The aim is to find the biaxial strain in the (001) plane at which the volume per atom of Y2AlSi2 (Immm) equals 19.86 Å³ to within 0.03 Å³. Calculations were performed with PBEsol in VASP. Within this data set, the setting takes the values -0.75, 0, +0.75 and +1.5 % only.

The search starts at +0.75 %, with a result of 20.05 Å³. It is known that stretching a crystal usually gives it more volume. As the value so far is too high, the next run used 0 % and yielded 19.84 Å³. The deviation from the target of 19.86 Å³ is within the tolerance, and the search ends after two runs.